The task is to find, among 13 crystals of three elements, a crystal with a maximum zone-centre phonon frequency without LO shift of 216.2 cm⁻¹, to within 20.0 cm⁻¹. Each candidate is calculated separately with SevenNet-0 in SevenNet 0.13.0. The following table gives the known mean atomic mass for each candidate.

| candidate | mean atomic mass (u) |
|---|---|
| ZrTaSi4 (C2/m) | 64.1 |
| MgNiCu (P3m1) | 48.8 |
| MnCdSe2 (P3m1) | 81.3 |
| AlCuAg (half-Heusler) | 66.1 |
| Ni3PdSi8 (Cmmm) | 42.3 |
| MgCuO2 (P3m1) | 30.0 |
| Fe2Co3Ni3 (Pmmm) | 58.1 |
| GaInP2 (P-4m2) | 61.6 |
| In7Ni4Sb (R3m) | 96.7 |
| HfVN2 (P-6m2) | 64.4 |
| TiCu2Pt (F-43m) | 92.5 |
| Zr3HfN4 (Cmmm) | 63.5 |
| Mg5HgO6 (P-6m2) | 34.8 |

Earlier results for crystals of three elements suggest a rule. Those with a higher mean atomic mass mostly show a lower maximum zone-centre phonon frequency without LO shift, and this steers the choice. First we calculate HfVN2: the maximum zone-centre phonon frequency without LO shift is 581.3 cm⁻¹. Since the value is above the target, the next choice is In7Ni4Sb, whose mean atomic mass is higher at 96.7 u. The result is 170.6 cm⁻¹. The last two results, joined by a straight line, point to a mean atomic mass near 93.1 u. Running TiCu2Pt, whose mean atomic mass of 92.5 u is the nearest among those left, gives 165.5 cm⁻¹. Against expectation, TiCu2Pt moved the result away from the target. The mean atomic mass alone does not decide, and the search continues. Since the value is below the target, the next choice is MnCdSe2, whose mean atomic mass is lower at 81.3 u. The result is 208.9 cm⁻¹. The result matches the target of 216.2 cm⁻¹, so this is the crystal sought. The search ends after four runs.